Which of 11 crystals that contain magnesium has an elastic constant C44 of 88.95 GPa, within 3.00 GPa? The elastic constant C44 is calculated with PBEsol in VASP 6.6.1, one candidate at a time.

Earlier calculations give the formation energy of each candidate:

| candidate | formation energy (eV/atom) |
|---|---|
| CaMg2N2 (P-3m1) | -0.916 |
| Mg2TiSiO6 (R3) | -2.945 |
| Mg3SeS2 (I-4m2) | -1.341 |
| Mg3HgS4 (P-4m2) | -1.098 |
| Mg3SbP (P3m1) | -0.467 |
| MgHgS2 (P3m1) | -0.786 |
| Mg2Ga3InO8 (R-3m) | -2.157 |
| CaMgAl4O8 (F-43m) | -3.048 |
| Mg2AsH (P4/mmm) | -0.402 |
| MgZnCd2O4 (P-4m2) | -1.533 |
| Mg3PCl3 (Pm-3m) | -1.429 |

Guide for the search: in earlier results for crystals that contain magnesium, a higher formation energy mostly came with a lower elastic constant C44. We start with Mg2Ga3InO8 and obtain 63.24 GPa. Too low, so we move to a lower formation energy. For Mg2TiSiO6, with -2.945 eV/atom, the result is 89.88 GPa. This is the crystal sought. It was found after two runs.